### Screening crystals of space group I4/mmm for a set value of elastic constant C11

The search concerns 9 crystals of space group I4/mmm. The aim is to find one with an elastic constant C11 of 211.5 GPa ± 10.0 GPa, calculating the candidates one at a time with PBE in the unnamed plane-wave code.

For each candidate, the volume per atom is already available from previous calculations.

```
candidate  volume per atom (Å³)
Cs2RbI3                   58.06
Cs2RbBr3                  48.20
HfAl3                     17.19
Cs2RbF3                   27.10
Na4LiBr5                  26.31
Cs2RbCl3                  42.22
Zr3NbO8                   10.98
Y2Sc3N5                   12.90
YScGe                     23.38
```

Among crystals of space group I4/mmm, a larger volume per atom has mostly gone with a lower elastic constant C11 in earlier results. The choice of candidates follows this.

Starting with Na4LiBr5, the result is 34.8 GPa.

The value lies below the target. Next comes Zr3NbO8, which has a smaller volume per atom, namely 10.98 Å³, and gives 493.6 GPa.

The last two results, taken on a straight line, point to a volume per atom near 20.41 Å³. The next candidate is therefore YScGe, at 23.38 Å³, which gives 117.7 GPa.

A straight line through the two most recent points reaches the target at a volume per atom of roughly 20.29 Å³. The nearest candidate left is HfAl3, at 17.19 Å³, and its result is 206.5 GPa.

This is the crystal sought. The search ends after four runs.